### Looking among crystals that contain oxygen for a given refractive index at 589 nm with excitons

Aim: find which of 13 crystals that contain oxygen reaches a refractive index at 589 nm with excitons of 1.78, give or take 0.03. Method HSE06+BSE, program VASP, one crystal at a time. The structures were relaxed beforehand with HSE06, not with the method used here. Known mean atomic mass of each candidate:

```
candidate         structure  mean atomic mass (u)
ZrSiO4                F-43m                  30.6
Nb2O5                  C2/m                  38.0
La2ScAlO6              C2/m                  44.6
KGaO2                  R-3m                  35.2
ScAlO3                 R-3c                  24.0
Ca2ScTaO6             Fm-3m                  40.2
LaAuO2                 Pnnm                  92.0
LaGaO3     cubic perovskite                  51.3
CO2                   I-42d                  14.7
Ba2TaAlO6             Fm-3m                  57.9
BaSrHf2O6              Imm2                  67.8
MgSiO3                  R-3                  20.1
NbBiO4               I4_1/a                  61.0
```

Among crystals that contain oxygen, a higher mean atomic mass has mostly gone with a higher refractive index at 589 nm with excitons in earlier results, so I let the mean atomic mass guide my choice. Run 1 is LaGaO3, giving 2.25. That is above the target. I move to a lower mean atomic mass and take CO2 (14.7 u), which gives 1.76. This crystal meets the target of 1.78, and the search is over.